# Searching crystals that contain cadmium for a given maximum zone-centre phonon frequency without LO shift

This section searches 12 crystals that contain cadmium for a maximum zone-centre phonon frequency without LO shift of 279.9 cm⁻¹, with a tolerance of 20.0 cm⁻¹. We compute the maximum zone-centre phonon frequency without LO shift of one candidate after another with MACE-MPA-0 in MACE. The table below gives the known mean atomic mass of each candidate.

| candidate | structure | mean atomic mass (u) |
|---|---|---|
| Cd3AsP | Cmme | 88.6 |
| ZnIn4CdO8 | F-43m | 54.6 |
| MnCdTe2 | P-3m1 | 105.6 |
| MgCd2Cu3O6 | P3m1 | 44.6 |
| Zn3CdO4 | R3m | 46.6 |
| La2CdS4 | spinel | 74.1 |
| Mg2CdPb | Pmm2 | 92.1 |
| CdBi2O6 | P4_2/mnm | 69.6 |
| In4CdAs4Se | R3m | 95.0 |
| Mg3Zn2CdSe6 | P31m | 65.8 |
| CdHg4TeS4 | R3m | 117.1 |
| Be2CdHgS4 | P3m1 | 57.4 |

The choice of the next candidate follows a trend seen in earlier results for crystals that contain cadmium: a higher mean atomic mass mostly comes with a lower maximum zone-centre phonon frequency without LO shift.

For CdHg4TeS4, our first candidate, the calculation yields 254.4 cm⁻¹.

Too low a value calls for a lower mean atomic mass. With 105.6 u, MnCdTe2 fits, and its calculation yields 136.3 cm⁻¹.

Against the rule of thumb, the result for MnCdTe2 moves away from the target. The mean atomic mass is thus only part of the picture, and we go on. Since the result falls short of the target, the next candidate has a lower mean atomic mass. We take Cd3AsP (88.6 u) and find 244.3 cm⁻¹.

This result is too low, so we turn to a crystal with a lower mean atomic mass: La2CdS4, whose mean atomic mass is 74.1 u. It gives 293.0 cm⁻¹.

This is the crystal the search looks for, and the search ends after four runs.